# The ionisation energy of films with (010) faces: locating a chosen value

Among 9 films with (010) faces, the aim is to find one with an ionisation energy of 3.8 eV, within 0.1 eV, by calculating the ionisation energy with PBE in VASP for one candidate after another.

Values of the mean nearest-neighbour distance for all candidates are available from earlier calculations and appear below.

| candidate | crystal structure | film | mean nearest-neighbour distance (Å) |
|---|---|---|---|
| Ca4AsPI2(010) | C2/m | 10.9 Å | 2.9285 |
| HfTiS4(010) | Pc | 6.2 Å | 2.3574 |
| Mg3CdO4(010) | Cm | 6.7 Å | 1.9611 |
| SnSiO4(010) | Cmmm | 6.5 Å | 1.8633 |
| Ga2InSb3(010) | Imm2 | 13.5 Å | 2.7117 |
| K2TaAgS4(010) | Fddd | 13.5 Å | 2.5622 |
| TiGeO4(010) | Cmmm | 9.8 Å | 1.8997 |
| Sc2TiSiO7(010) | Cm | 13.2 Å | 1.7879 |
| YScInN3(010) | Imm2 | 7.1 Å | 2.2972 |

Since earlier results for films with (010) faces show a larger mean nearest-neighbour distance mostly going with a lower ionisation energy, the candidates are chosen accordingly.

The search starts with Sc2TiSiO7(010), which gives 6.3 eV. With the result above the target, HfTiS4(010) is chosen for its larger mean nearest-neighbour distance of 2.3574 Å. It gives 6.6 eV. The result for HfTiS4(010) went the wrong way, which shows that the mean nearest-neighbour distance is not the only thing that counts. The search continues from here. Since the result is too high, the next candidate has a larger mean nearest-neighbour distance. This is Ca4AsPI2(010), at 2.9285 Å, and it gives 3.7 eV. Since this is within the tolerance of the target value, this crystal is the one that was looked for, found after three runs.